Task: find the biaxial strain in the (0001) plane at which HfNb4C2N3 (R3m) has a mean nearest-neighbour distance of 2.234 Å ± 0.001 Å, using PET-OMat-S in UPET. You can run the calculation at -1.6, -0.8, 0, +0.8 and +1.6 %, but at no other setting.

The first run, at 0 %, gives 2.224 Å. So far the result is too low, and stretching a crystal usually moves its atoms apart. The search therefore moves to +0.8 % and obtains 2.229 Å. A straight line through the last two results points to roughly +1.60 %. We take +1.6 %, the nearest setting available, and get 2.234 Å. The result is close enough to 2.234 Å, and the search ends here.

All runs described above appear below in the order in which they were carried out.

| strain (%) | mean nearest-neighbour distance (Å) |
|---|---|
| 0 | 2.224 |
| 0.8 | 2.229 |
| 1.6 | 2.234 |